### Screening of crystals that contain cobalt by shear modulus

Which of 13 crystals that contain cobalt has a shear modulus of 74 GPa, within 3 GPa? The shear modulus is calculated with PBE in CP2K for one candidate at a time.

For each candidate, the formation energy is known from earlier calculations and is given below.

```json
[
  {"candidate": "CoIr2Si6 (I4/mmm)", "formation energy (eV/atom)": -0.398},
  {"candidate": "ZrCoP (half-Heusler)", "formation energy (eV/atom)": -0.956},
  {"candidate": "Al2Co (I4/mmm)", "formation energy (eV/atom)": -0.408},
  {"candidate": "CoPd2Si6 (I4/mmm)", "formation energy (eV/atom)": -0.243},
  {"candidate": "CoPt2Si6 (I4/mmm)", "formation energy (eV/atom)": -0.403},
  {"candidate": "ZrCoAs (half-Heusler)", "formation energy (eV/atom)": -0.834},
  {"candidate": "FeCo2Si (Heusler)", "formation energy (eV/atom)": -0.334},
  {"candidate": "Al2CoRu (Heusler)", "formation energy (eV/atom)": -0.616},
  {"candidate": "MnAlCoSi (F-43m)", "formation energy (eV/atom)": -0.381},
  {"candidate": "LuCo2SiGe (I4mm)", "formation energy (eV/atom)": -0.641},
  {"candidate": "CoNi3Sn4 (R3)", "formation energy (eV/atom)": 0.123},
  {"candidate": "CoNi2Ge6 (I4/mmm)", "formation energy (eV/atom)": -0.106},
  {"candidate": "AlGaCo (half-Heusler)", "formation energy (eV/atom)": -0.180}
]
```

For crystals that contain cobalt, earlier results indicate that the formation energy and the shear modulus mostly move in opposite directions: a higher formation energy tends to accompany a smaller value of shear modulus. The choice of candidates follows this.

1. For Al2CoRu, the first candidate, the calculation gives 112 GPa.
2. To bring the value down, the next candidate is CoPd2Si6, with a higher formation energy of −0.243 eV/atom. Its result is 38 GPa.
3. From a linear estimate, the target corresponds to a formation energy of about −0.424 eV/atom. The search continues with Al2Co, whose formation energy of −0.408 eV/atom is nearest, and obtains 62 GPa.

The search ends without a match. According to the results obtained and the rule guiding the search, the wanted crystal should have a formation energy between −0.616 eV/atom and −0.408 eV/atom, yet no candidate still untried falls in this range. The nearest value, 62 GPa, belongs to Al2Co.